### Finding the biaxial strain in the (001) plane that gives GeSnO4 (Cmmm) the wanted minimum direct gap

For GeSnO4 (Cmmm), I'm looking for the biaxial strain in the (001) plane that gives a minimum direct gap of 2.504 eV ± 0.010 eV, using G0W0@PBE in VASP. The geometries used here were relaxed with PBEsol first. The settings we could run are -0.5, 0, +0.5 and +1 %. Nothing in between was computed.

Starting at −0.5 % gives 2.715 eV. The value from the first run is too high, and that run used the end setting of the range. So the only settings worth trying are on the opposite side. With +0.5 % the result is 2.570 eV. Drawing a straight line through the last two results puts the target near +0.96 %. I ran the nearest setting, +1 %, and got 2.501 eV. That meets the target of 2.504 eV within the tolerance. The search is finished.